The question was at which pressure the lattice parameter c of GaBP2 (P-4m2) would be 5.032 Å, with a tolerance of 0.009 Å. It was answered by runs with SCAN in VASP. Only the settings 0, 5, 10, 15 and 20 GPa were open to calculation.

Starting at 0 GPa, the calculation returned 5.138 Å. The result up to this point was too high. Because pressure usually shortens the lattice parameters, the setting was changed to 5 GPa. This gave 5.076 Å. From the last two runs, a linear estimate placed the target at roughly 8.5 GPa. The nearest setting available was 10 GPa, which gave 5.026 Å. The result lay within the tolerance around the target of 5.032 Å, so no further run was made.